The aim is to find the biaxial strain in the (001) plane at which the minimum direct gap of Ba3In2O6 (I4/mmm) reaches 2.20 eV, within 0.01 eV. Calculations with r2SCAN in VASP 6.6.1 are used to answer this. Calculations are available only at the settings -2.4, -1.6, -0.8 and 0 %.

Starting at 0 %, the calculation produces 1.93 eV.

The result of the first run, made at an end of the range, is too low. Only settings on one side are left, and -1.6 % comes next, giving 2.12 eV.

From the last two runs, a linear estimate puts the target at roughly -2.27 %. At -2.4 %, the nearest setting available, the result is 2.20 eV.

Since this value is within the tolerance of the target value, no further runs are needed.